We wish to know the pressure at which the lattice parameter a of CdCO3 (R-3c) comes to 4.9425 Å, give or take 0.0020 Å. Calculations with PBEsol, carried out in VASP, will settle the question. It should be borne in mind that the computations are limited to 0, 3, 6 and 12 GPa.

The first run, at 0 GPa, gives 4.9602 Å. As the current value is too high and pressure usually shortens the lattice parameters, the search moves to 3 GPa. This gives 4.9438 Å. We are within the tolerance, so the search is complete.